We searched for the strain along [11-20] under uniaxial stress at which Ba2Zr2Ti3O12 (R-3) had a minimum direct gap of 2.87 eV, allowing a deviation of 0.01 eV. All runs used PBEsol in VASP. We could only run calculations at 0, +1.5, +3 and +4.5 %, so we limited the search to these settings.

We started at +1.5 % and got 2.93 eV.
That was too high. To learn which way the value changed, we ran a second calculation at 0 %, which gave 2.98 eV.
From the last two points, a straight line gave about +3.3 % for the target. The nearest available setting was +3 %. It gave 2.90 eV.
We drew a straight line through the last two results. It crossed the target at about +4.1 %, so we ran the nearest available setting, +4.5 %, and got 2.87 eV.
This met the target of 2.87 eV within the tolerance, so we stopped.